The question here is what biaxial strain in its plane brings the electron affinity of PtSe2 (single layer) to 4.44 eV, within 0.01 eV. Runs with r2SCAN in GPAW 26.7.0 are used to find it. Calculations exist at 0, +1.2, +2.4 and +4.8 %. Settings in between were not run.

The first run, at +2.4 %, gives 4.52 eV.

Too high so far. A second point is needed to find the direction, and the run at +1.2 % gives 4.45 eV.

The result is within the tolerance, so the search stops here.